### Screening crystals that contain carbon for a chosen formation energy

We search 16 crystals that contain carbon for a formation energy of -0.607 eV/atom, within 0.060 eV/atom, calculating one candidate after another with PBE in the unnamed plane-wave code.

Earlier calculations provide the volume per atom for every candidate, listed in the following table.

| candidate | volume per atom (Å³) |
|---|---|
| SnC (P6_3mc) | 16.4 |
| WMoC (I-4m2) | 12.5 |
| LaNiC2 (Amm2) | 14.0 |
| CoAuSe2C2 (Pc) | 13.8 |
| TiNbInC (P-6m2) | 15.5 |
| Si2GeC (Cm) | 14.9 |
| Hf3CN2 (I4/mmm) | 12.0 |
| TaSi4Ge4C (Imm2) | 19.8 |
| ZrSi6C7 (R3m) | 11.3 |
| SrTaNb2C6 (Cm) | 12.7 |
| Hf2TiWC4 (C2/m) | 11.3 |
| ZrNbCN (Pmm2) | 12.1 |
| Ge2SnPb3C2 (P3m1) | 25.2 |
| NbCr2RuC2 (P4mm) | 11.3 |
| GeSnPbC (Pmm2) | 24.4 |
| Zr2Si3C5 (P3m1) | 12.8 |

In earlier results for crystals that contain carbon, the formation energy was mostly higher where the volume per atom was larger. This tells us which candidate to try next.

The first candidate is TaSi4Ge4C, and its formation energy comes out as 0.246 eV/atom. Since that is too high, we choose LaNiC2, with a smaller volume per atom of 14.0 Å³, and obtain -0.323 eV/atom. Above the target, so a smaller volume per atom is next: ZrNbCN with 12.1 Å³. Result: -0.644 eV/atom. That is close enough to -0.607 eV/atom. This crystal is the answer, and the search took three runs.